Searching crystals of space group Cm that contain bromine for a target density

Goal of this workflow: among 12 crystals of space group Cm that contain bromine, find one whose density is within 0.10 g/cm³ of 5.10 g/cm³. The candidates are calculated one at a time in VASP 6.6.1 at the PBEsol level.

For every candidate the mean atomic mass is known in advance, as shown here.

```
candidate     mean atomic mass (u)
KLi3Tl2I3Br3                    91
TlGeI2Br                       122
Cs2IBrO6                        57
CsSrBr3                         92
Na4Sb3Br3                       70
Ca4IBr7                         71
Rb2IBrO6                        47
Na2BrClO6                       26
Na2IBrO6                        35
Cd2Bi2S4IBr                     98
Ca2Si2As3Br3                    60
Cs2Cu2Br3Cl3                    74
```

For crystals of space group Cm that contain bromine, earlier calculations suggest that mean atomic mass and density tend to rise together. The choice of the next candidate follows this trend. To begin, we calculate Na2IBrO6 and obtain 2.76 g/cm³. The result is below the target. Next is Cd2Bi2S4IBr, whose mean atomic mass is higher at 98 u, and it comes out at 6.44 g/cm³. The last two results, joined by a straight line, point to a mean atomic mass near 75 u. Running Cs2Cu2Br3Cl3, whose mean atomic mass of 74 u is the nearest among those left, gives 4.38 g/cm³. From the last two results, a linear estimate gives a mean atomic mass of about 82 u. KLi3Tl2I3Br3, at 91 u, is the closest remaining candidate, and the calculation gives 5.05 g/cm³. Since the value is within the tolerance, this is the crystal the search was meant to find.